# Sn4Se3S5 (R3m): setting the density by changing the share of Se replaced by Te

The target is a density of 4.96 g/cm³ for Sn4Se3S5 (R3m), with a tolerance of 0.02 g/cm³. The share of Se replaced by Te is varied, and each setting is calculated with r2SCAN in the unnamed plane-wave code. Only the values 0, 33.3, 66.7 and 100 % can be sampled in the calculations.

The search begins at 66.7 %, which gives 4.99 g/cm³. Too high so far. To find the direction, a second run is made at 33.3 %, giving 4.91 g/cm³. The results for 33.3 % and 66.7 % lie on either side of the target of 4.96 g/cm³. These settings are neighbours. Neither is within the tolerance, so no setting fits. The nearest result is 4.99 g/cm³, from 66.7 %. Between the two, a straight line reaches the target at about 54 %.